Among 13 crystals that contain fluorine, the aim was to find one with a shear modulus of 5.4 GPa within 0.9 GPa. The shear modulus was calculated for one candidate at a time with CHGNet 0.3.0 in the chgnet package.

The table below gives the volume per atom for each candidate, as obtained in previous calculations.

| candidate | volume per atom (Å³) |
|---|---|
| K2NiF6 (Fm-3m) | 15.37 |
| Rb2SnF6 (P-3m1) | 18.52 |
| CuSnPF (P4/mmm) | 18.16 |
| CsRbSiF6 (F-43m) | 19.12 |
| CsSnF3 (cubic perovskite) | 21.64 |
| K2NaAlF6 (Fm-3m) | 14.05 |
| ZnSnPF (P4/mmm) | 19.13 |
| MgCoF4 (Cmmm) | 11.78 |
| ZnF2 (Pbcn) | 12.04 |
| MnNF (Pmn2_1) | 10.48 |
| K2NaRhF6 (Fm-3m) | 15.40 |
| CoNiF4 (Cmmm) | 11.85 |
| CsRbGeF6 (F-43m) | 20.19 |

Among crystals that contain fluorine, earlier results showed that the shear modulus was mostly lower where the volume per atom was larger, and candidates were chosen accordingly.

Starting with MgCoF4, we obtained 27.7 GPa. The value was above the target. A crystal with a larger volume per atom, CsRbGeF6 at 20.19 Å³, was calculated next and yielded 4.7 GPa. With this result, the crystal that was looked for had been found.